# Search among crystals of space group Pmm2 for a crystal with a prescribed maximum zone-centre phonon frequency without LO shift

The question addressed was which of 8 crystals of space group Pmm2 attains a maximum zone-centre phonon frequency without LO shift of 369.44 cm⁻¹, within 8.00 cm⁻¹. The maximum zone-centre phonon frequency without LO shift was calculated successively for single candidates, using r2SCAN with VASP. The volume per atom of each candidate is known from earlier calculations and is listed below.

\begin{tabular}{lr}
\hline
candidate & volume per atom (Å³) \\
\hline
TaWAs2 & 16.777 \\
VCd2SbAs4 & 27.002 \\
TaCd2SbAs4 & 28.326 \\
Al3BN4 & 9.230 \\
SnPbSeS & 27.575 \\
NbCd2SbAs4 & 28.334 \\
Si3Ge5 & 21.652 \\
Al2In2Sb3As & 30.441 \\
\hline
\end{tabular}

For crystals of space group Pmm2, it was found earlier that the maximum zone-centre phonon frequency without LO shift is mostly lower where the volume per atom is larger. This trend is used in selecting candidates.

For TaCd2SbAs4, calculated first, the result was 271.15 cm⁻¹.

Since the last result was too low, a candidate with a smaller volume per atom was taken. For VCd2SbAs4 (27.002 Å³), 335.29 cm⁻¹ was obtained.

A result below the target was obtained, so Si3Ge5 was selected, having a smaller volume per atom of 21.652 Å³. The calculation gave 468.83 cm⁻¹.

The search was ended without a match. From the results obtained so far and the rule by which the search was guided, the volume per atom of the wanted crystal is expected to lie between 21.652 Å³ and 27.002 Å³, but none of the untried candidates falls in that interval. The closest result was obtained for VCd2SbAs4, with 335.29 cm⁻¹.